We look for a crystal with a maximum zone-centre phonon frequency without LO shift of 427.1 cm⁻¹, within 8.0 cm⁻¹, among 13 crystals of space group Pmmm, calculating one candidate after another with PBEsol in VASP. The table that follows sets out the mean nearest-neighbour distance for each candidate, taken from earlier calculations.

```
candidate	mean nearest-neighbour distance (Å)
TiNbAl2	2.79
CoNiIrW	2.57
Fe2PdPt	2.65
TaCoRhRu	2.65
AlCuAgPt	2.64
Fe2NiPt	2.48
NbCoNiIr	2.60
Al3Ni	2.62
AlCoCu	2.37
CoNiMo2	2.59
ZrHfTi2N4	2.18
Co3Ag	2.40
SrCaSbI	3.17
```

Looking at earlier results for crystals of space group Pmmm, a larger mean nearest-neighbour distance generally comes with a lower maximum zone-centre phonon frequency without LO shift. This trend, limited to crystals of space group Pmmm, shapes the search.

For Co3Ag, the first crystal calculated, the maximum zone-centre phonon frequency without LO shift is 267.7 cm⁻¹. Too low, so we turn to a smaller mean nearest-neighbour distance, choosing ZrHfTi2N4 (2.18 Å), which gives 627.0 cm⁻¹. A straight line through the last two results puts the target at a mean nearest-neighbour distance of about 2.30 Å. The nearest of the remaining candidates is AlCoCu, at 2.37 Å, and it gives 428.6 cm⁻¹. This crystal is the one the search set out to find.